The task is to find, among 13 crystals that contain sulfur, one with a density of 4.993 g/cm³, to within 0.200 g/cm³. Each candidate is calculated separately with r2SCAN in VASP 6.6.1. The table below lists each candidate with its mean atomic mass, which is known in advance.

| candidate | structure | mean atomic mass (u) |
|---|---|---|
| NaMgAlS3 | C2/c | 28.41 |
| Hg2TeS | P-4m2 | 140.21 |
| ZnCd5S6 | Cm | 68.32 |
| Pb5TeSe2S2 | I-4m2 | 138.57 |
| ZrWS4 | Pc | 67.22 |
| Sr2SO | P4/mmm | 55.82 |
| Li2S | Pn-3m | 15.31 |
| Sn4Se3S | P4/mmm | 92.98 |
| Zr2HfTiS4O4 | C2 | 50.09 |
| Ce2TeS2 | P-3m1 | 94.39 |
| Cd12Te2SeS9 | P31m | 82.15 |
| Li6SeS2 | I4/mmm | 20.53 |
| Na3YIn2S6 | C2/m | 48.32 |

Earlier data on crystals that contain sulfur show a tendency that helps here. Those with a higher mean atomic mass mostly also have a higher density, and the next candidate is chosen accordingly. We begin with Na3YIn2S6. Its density comes out as 3.727 g/cm³. Because this is too low, we try Cd12Te2SeS9, which has a higher mean atomic mass (82.15 u), and obtain 5.012 g/cm³. This crystal is the one that was looked for, so the search ends here.